Finding the pressure that gives SiTeO4 (Cmmm) the wanted lattice parameter a

At which pressure does the lattice parameter a of SiTeO4 (Cmmm) reach 6.5893 Å, within 0.0060 Å? We answered this with calculations using PBE in VASP. Calculations are available only at 0, 5, 10, 15 and 20 GPa, so the answer is limited to these settings.

We started at 0 GPa, which gives 6.6959 Å. The value so far is too high, and since pressure usually shortens the lattice parameters, the next run moved to 5 GPa, which gave 6.6588 Å.

A linear estimate from the last two runs points to about 14.4 GPa. We used 15 GPa, as near to this as possible, and found 6.6048 Å. The last two runs, joined by a straight line, suggest roughly 17.9 GPa, and the nearest setting we could use, 20 GPa, yields 6.5855 Å. That settles it: 20 GPa gives 6.5855 Å, which meets the target.

The table below lists all runs described above, in the order in which they were made.

```
pressure (GPa)   a (Å)
0               6.6959
5               6.6588
15              6.6048
20              6.5855
```